Here I determine, with SevenNet-0 calculations in SevenNet 0.13.0, the pressure at which V6As5P (P-62m) has a mean nearest-neighbour distance of 2.4371 Å within 0.0010 Å. Runs were possible only at 0, 1.5, 3 and 6 GPa, so the answer is limited to these settings.

My first run is at 1.5 GPa and yields 2.4335 Å. Because pressure usually brings the atoms closer together and the current value is too low, the next setting to try is 0 GPa. It gives 2.4410 Å. I could not find a setting within the tolerance. 0 GPa and 1.5 GPa are adjacent settings whose results bracket 2.4371 Å, yet both miss it. 1.5 GPa comes closest, at 2.4335 Å. Interpolating linearly between them puts the target at about 0.8 GPa.